At which share of Mo replaced by Ru does Mo (bcc) reach a mean nearest-neighbour distance of 2.73 Å, within 0.01 Å? MACE-MPA-0 calculations in MACE answer this. The available settings are 0, 25, 50, 75 and 100 %, and no others.

At 100 %: 2.66 Å. With the extreme setting the value is too low, which leaves settings on one side only. 50 % comes next and gives 2.69 Å. Still short of the target, so the next run goes further, to 25 %, and gives 2.70 Å. Right direction, not far enough, so 0 % is next: 2.73 Å. This matches 2.73 Å within the tolerance. The search ends after four runs.

The table below gathers these runs in sequence.

| share replaced (%) | mean nearest-neighbour distance (Å) |
|---|---|
| 100 | 2.66 |
| 50 | 2.69 |
| 25 | 2.70 |
| 0 | 2.73 |